Using PBEsol in VASP, we calculate the mean nearest-neighbour distance of Zn2Cd3Se2S3 (Cm) at several values of the share of Se replaced by Te until it reaches 2.4618 Å, within 0.0020 Å. Here the available settings are 0, 25, 50, 75 and 100 %, and results exist for no others.

The search opens with a run at 25 %, which gives 2.4381 Å. This is too low, and with a single run it is not clear which way to go, so a second run is made at 75 %. It gives 2.4572 Å. The value moved the right way but not far enough. A run further on, at 100 %, gives 2.4677 Å. Although 2.4618 Å falls between the results for the neighbouring settings 75 % and 100 %, neither of them comes within the tolerance, so the search ends without a match. Of the two, 75 % comes closest with 2.4572 Å, and interpolating linearly between them puts the target near 86 %.